**Which of the crystals of 5 elements has the formation energy we want?**

Which of 13 crystals of 5 elements has a formation energy of −0.50 eV/atom, within 0.10 eV/atom? I calculate the formation energy with r2SCAN in VASP 6.6.1, one candidate at a time. The following table gives the known mean atomic mass of every candidate.

```
candidate             mean atomic mass (u)
Al2In3AsP2N2 (Pm)                    56.33
Zr2HfTiNbN5 (Imm2)                   57.17
RbSrCO3F (P-6m2)                     36.01
Mg2ZnCdSe2S2 (C2/m)                  56.06
Rb2KAsCl5F (I4mm)                    48.12
Be2SiGeAs3P (P1)                     46.81
Si3GeSn3Pb2C3 (Cm)                   80.29
Na2InH4IO4 (P4/nmm)                  29.64
Ag2HgSnSe3S (Cm)                    100.50
NaZnCO3F (P-6m2)                     23.91
Zn2Cu4GeSnSe8 (Amm2)                 75.50
AlGaIn2AsP3 (Cm)                     61.77
Si4Ge3Sn3PbC5 (Pm)                   59.60
```

Earlier results for crystals of 5 elements show that those with a higher mean atomic mass mostly have a higher formation energy. I use this to choose the next candidate. I begin the search with Ag2HgSnSe3S and obtain −0.29 eV/atom. Too high. The next candidate should have a lower mean atomic mass, so I pick Si3GeSn3Pb2C3 (80.29 u), which gives 0.55 eV/atom. This does not follow the rule of thumb: the result for Si3GeSn3Pb2C3 is further from the target. So mean atomic mass is not everything, and the search goes on. Since the value is too high, I move to Zr2HfTiNbN5, whose mean atomic mass is lower at 57.17 u. The result is −1.80 eV/atom. By a straight line through the two latest results, the target should lie at a mean atomic mass near 69.96 u. The remaining crystal closest to this is Zn2Cu4GeSnSe8 (75.50 u). Its result is −0.45 eV/atom. It matches the target of −0.50 eV/atom within the tolerance, so this is the crystal I was looking for.